**Which of the crystals that contain germanium has the wanted formation energy**

We look for a crystal among 13 crystals that contain germanium with a formation energy of -0.3394 eV/atom. A result within 0.0400 eV/atom counts. Each candidate is calculated on its own with PBEsol in VASP. For each candidate, the volume per atom is already known from earlier calculations. The table shows these values.

| candidate | volume per atom (Å³) |
|---|---|
| GeSn3Te4 (Pm-3m) | 29.819 |
| ZrGe2N4 (R3m) | 11.341 |
| Ge2Sn (antifluorite) | 24.729 |
| Sc2GeTe2Se2 (R3m) | 26.977 |
| Ta3GeN (Cmcm) | 14.115 |
| TiMo3Ge8 (Pm) | 15.679 |
| NdAu2Ge2 (I4/mmm) | 19.971 |
| TaVSi2Ge2 (C2) | 14.355 |
| LiCd2Ge (F-43m) | 19.033 |
| SiGe11 (P3m1) | 22.828 |
| Nb4Co4SiGe3 (P-43m) | 14.812 |
| Cu4SiGeSb4 (Amm2) | 19.753 |
| CdAu2GeTe4 (I-42m) | 30.923 |

Earlier results for crystals that contain germanium show a trend. Those with a larger volume per atom mostly have a higher formation energy. I used this to choose the next candidate.

We start with TiMo3Ge8. The result is -0.2680 eV/atom. That value is too high. We move to a smaller volume per atom and take TaVSi2Ge2, whose volume per atom is 14.355 Å³. The result is -0.3495 eV/atom. The value is close enough to -0.3394 eV/atom. This crystal is the answer.